## ZrTiO4 (Cmmm): solving for the biaxial strain in the (100) plane at a given density

We want the biaxial strain in the (100) plane at which ZrTiO4 (Cmmm) has a density of 4.939 g/cm³, to within 0.010 g/cm³. The runs use LDA in CP2K. The available settings are -1.6, -0.8, 0, +0.8 and +1.6 %. There are no runs at any other setting.

Starting point: −0.8 %, which gives 5.067 g/cm³. The value so far is too high. Since stretching a crystal usually lowers its density, the next setting to try is 0 %, on the side that this points to. It gives 5.006 g/cm³.

On a straight line through the last two results, the target sits at about +0.88 %. At +0.8 %, the nearest setting, we get 4.946 g/cm³. That meets the target of 4.939 g/cm³ within the tolerance, which ends the search.